## Search over share of Te replaced by S for a wanted formation energy of Bi5SbTe9 (Cm)

What share of Te replaced by S brings the formation energy of Bi5SbTe9 (Cm) to -0.34 eV/atom, within 0.01 eV/atom? This was settled by calculations with MACE-MPA-0+D3(BJ), using MACE. No runs can be made at settings other than 0, 11.1, 55.6, 77.8 and 100 %.

A first run was made at 100 % and gave -0.46 eV/atom. Since the first run already used an extreme setting and its value came out too low, the search could only continue in one direction. The next run was made at 77.8 %, which gave -0.41 eV/atom. The last two runs, joined by a straight line, reach the target at about 47 %. The run at 55.6 %, the nearest available setting, gave -0.34 eV/atom. This lies within the tolerance, and the search was stopped after three runs.

The table below gives every run mentioned above, in the sequence in which it was carried out.

```
share replaced (%)  formation energy (eV/atom)
100                                      -0.46
77.8                                     -0.41
55.6                                     -0.34
```